## Matching a set band gap among crystals that contain sodium

Using G0W0@PBE in VASP 6.6.1, candidates from 14 crystals that contain sodium are calculated in turn to find a band gap of 9.063 eV, within 0.300 eV. Relaxation was done separately, with PBE, ahead of these calculations.

Known mean atomic mass of each candidate:

| candidate | structure | mean atomic mass (u) |
|---|---|---|
| NaClO4 | Cmcm | 20 |
| Na2TaNbO6 | Fm-3m | 42 |
| NaAlS2 | P3m1 | 29 |
| Na2SrSnO4 | P-6m2 | 40 |
| Na2CaOF2 | P4/mmm | 23 |
| NaZr2BiO6 | P4mm | 51 |
| Na2AuP | Cmcm | 68 |
| NaLiIr2O4 | P2/m | 60 |
| NaScF4 | R-3m | 24 |
| NaBiSeS | R3m | 86 |
| Na2TaNbO6 | P4/mmm | 42 |
| NaLiBrCl | R3m | 36 |
| Na3LiBr4 | P-43m | 49 |
| NaLaTi2O6 | I-42m | 35 |

Earlier results for crystals that contain sodium show that those with a higher mean atomic mass mostly have a smaller band gap. This guides the choice.

First candidate: Na2AuP, with a band gap of 0.558 eV.

To raise the result, the next crystal has a lower mean atomic mass: NaClO4, at 20 u. Its calculation gives 9.184 eV.

This is the crystal sought, and the search ends.